Finding a crystal with the required minimum direct gap among crystals of space group I-4m2

We seek, among 10 crystals of space group I-4m2, one with a minimum direct gap of 2.94 eV (tolerance 0.10 eV). Candidates are calculated one by one with r2SCAN+rVV10 in VASP 6.6.1. The crystal structures had previously been relaxed with PBEsol.

For every candidate the mean atomic mass is known in advance:

```
candidate    mean atomic mass (u)
ScNbO4                         34
TaAlO4                         45
LaNb2AgO7                      50
RbGaH4                         27
Mg5TeS4                        38
HfTiO4                         48
Sc2GeTe2Se2                    82
B3AsN2                         23
SiGe9                          68
Cd2PbS3                        88
```

In earlier results for crystals of space group I-4m2, the mean atomic mass and minimum direct gap mostly move in opposite directions, a higher mean atomic mass going with a smaller minimum direct gap. This shapes the choice.

1. First, SiGe9: 0.58 eV.
2. Since the value falls short of the target, we choose a lower mean atomic mass: RbGaH4 (27 u), which gives 4.31 eV.
3. The linear estimate for the mean atomic mass is about 42 u. The nearest candidate left is TaAlO4 (45 u), giving 2.99 eV.

The result agrees with the target of 2.94 eV within the tolerance, so this is the crystal sought.